**Searching crystals with the Heusler structure for a crystal with a wanted longitudinal speed of sound**

Which of 16 crystals with the Heusler structure has a longitudinal speed of sound of 5.25 km/s, within 0.10 km/s? We calculate the longitudinal speed of sound one candidate at a time with PBEsol in the unnamed code. Earlier calculations provide the following mean nearest-neighbour distances for the candidates.

```
candidate,mean nearest-neighbour distance (Å)
Ni2AgGe,2.547
GaFeCo2,2.441
Ta2IrW,2.758
TaAlRu2,2.652
AlFe2Si,2.403
MnCo2Si,2.408
MgScCu2,2.731
TiAlNi2,2.524
AlFeCo2,2.436
Al2NiCu,2.514
TiNbMo2,2.737
Ac2ZnGe,3.319
Ti2TaW,2.757
V2FeW,2.551
InFeCo2,2.548
MgNi2Ge,2.526
```

For crystals with the Heusler structure, earlier results suggest that the longitudinal speed of sound is mostly lower where the mean nearest-neighbour distance is larger, and the search follows this trend.

Our first calculation, for GaFeCo2, yields 6.21 km/s.

The value is above the target. The next candidate should have a larger mean nearest-neighbour distance. TaAlRu2 has 2.652 Å, and it gives 6.16 km/s.

The result is above the target. Next is Ta2IrW, with a larger mean nearest-neighbour distance of 2.758 Å, giving 4.78 km/s.

Drawing a straight line through the latest two results gives a mean nearest-neighbour distance of about 2.722 Å. We calculate MgScCu2 (2.731 Å) and obtain 5.26 km/s.

The calculation for MgScCu2 gives 5.26 km/s and meets the target, so the search ends after four runs.